# Adjusting the maximum zone-centre phonon frequency without LO shift of Zn2TeSe (P3m1) by biaxial strain in the (11-20) plane

Calculations with PET-MAD-S 1.6 in UPET 0.3.1 are carried out at several settings of biaxial strain in the (11-20) plane in order to determine where the maximum zone-centre phonon frequency without LO shift of Zn2TeSe (P3m1) reaches 213 cm⁻¹, within 1 cm⁻¹. Calculations are available only at the following settings: -1.5, -1, -0.5 and 0 %.

At 0 %, the starting point, the calculation returns 207 cm⁻¹. At the extreme setting used first, the computed value is too low. The remaining settings lie on a single side, and -1 % is taken next. It gives 212 cm⁻¹. As this lies within the tolerance, the search terminates here.